# Crystals of three elements: identification of a crystal with a specified band gap

A crystal with a band gap of 2.3 eV (tolerance 0.2 eV) is sought among 13 crystals of three elements. Each candidate is calculated in turn, using HSE06 in VASP 6.6.1. Earlier calculations give the mean nearest-neighbour distance of all candidates. They are collected in the following table.

| candidate | mean nearest-neighbour distance (Å) |
|---|---|
| BaZnO2 (R-3m) | 1.9923 |
| In6AsN5 (P31m) | 2.1925 |
| Al3GaP4 (Amm2) | 2.3670 |
| YCuO2 (P6_3/mmc) | 1.9383 |
| CdSiSb2 (I-42d) | 2.6469 |
| Mg3ZnSe4 (P-43m) | 2.5197 |
| SrSnS3 (cubic perovskite) | 2.6975 |
| CaSnO3 (I4/mcm) | 2.1217 |
| CsNbO3 (P4mm) | 2.1077 |
| MgCdTe2 (P-4m2) | 2.8074 |
| LaCuO2 (R-3m) | 1.9716 |
| MgAuSb (half-Heusler) | 2.7996 |
| HfIrAs (half-Heusler) | 2.6242 |

Earlier results for crystals of three elements show that those with a larger mean nearest-neighbour distance mostly have a smaller band gap. This trend, which holds for crystals of three elements, was used to guide the choice. LaCuO2 is calculated first: 3.9 eV. Too high. Next is Al3GaP4, whose mean nearest-neighbour distance is larger (2.3670 Å). Result: 2.3 eV. This crystal is the one sought, and the search ends here.